For Te (Pm-3m), the question is which share of Te replaced by Se brings the lattice parameter c to 3.050 Å, within 0.007 Å. This is answered by calculations with PET-OMAD-S in UPET. Runs are limited to 0, 37.5, 50, 75 and 100 %, and no intermediate settings are available.

The first run, at 50 %, gives 3.035 Å. This is too low, and a single run does not show which way to go, so a second run is made at 0 %. It gives 3.146 Å.

Drawing a straight line through the two most recent points gives about 43 % for the target. The closest setting we can use is 37.5 %, and it yields 3.053 Å. With this, the target of 3.050 Å is met within the tolerance, and the search stops here.